Among 9 crystals that contain vanadium, which one has a degree of spin polarisation near the Fermi level of 44.05 %, within 2.00 %? We calculate the degree of spin polarisation near the Fermi level one candidate at a time with PBE+rVV10L in VASP. Before any of this, the structures had been relaxed with a different method, PBE+D3(BJ). Here is the mean atomic mass for each candidate, known before we start:

```
candidate         mean atomic mass (u)
V2TeS3 (P3m1)                    54.28
VSbAs2I2 (P-6m2)                 96.06
VTe2 (CdI2 type)                102.05
VPtS4 (P2/m)                     62.38
VWSe2S2 (P3m1)                   76.14
VMoSe2S2 (P-6m2)                 61.49
VPt2Se6 (C2/m)                  101.66
VSnSeS3 (P3m1)                   57.47
TaVSe4 (P-6m2)                   91.30
```

What guides the choice is a trend in earlier results for crystals that contain vanadium: where the mean atomic mass is higher, the degree of spin polarisation near the Fermi level is mostly lower.

1. We start with VSnSeS3, and its degree of spin polarisation near the Fermi level comes out as 86.96 %.
2. The result is too high, so a crystal with a higher mean atomic mass comes next: TaVSe4, with a mean atomic mass of 91.30 u. It gives 23.58 %.
3. Following a straight line through the last two results lands at a mean atomic mass near 80.37 u. VWSe2S2, at 76.14 u, is the nearest remaining match, and it gives 42.86 %.

With that result, close to 44.05 %, this crystal is the one the search was looking for.